At which thickness of a hydrogen-capped film with (001) faces does the ionisation energy of Si (diamond) equal 4.79 eV, within 0.04 eV? Calculations with PBE in GPAW settle it. The structures used here come from an earlier relaxation with PBEsol. Only 4.1, 8.2, 12.2 and 16.3 Å can be used. Other settings are not available for runs.

First run: at 12.2 Å, the value is 4.92 eV. The value is above the target. One run does not show which way to go. So a second run is made at 8.2 Å, giving 5.10 eV. The target lies the other way. The next setting is 16.3 Å. It yields 4.81 eV. The result meets the target of 4.79 eV within the tolerance. The search stops after three runs.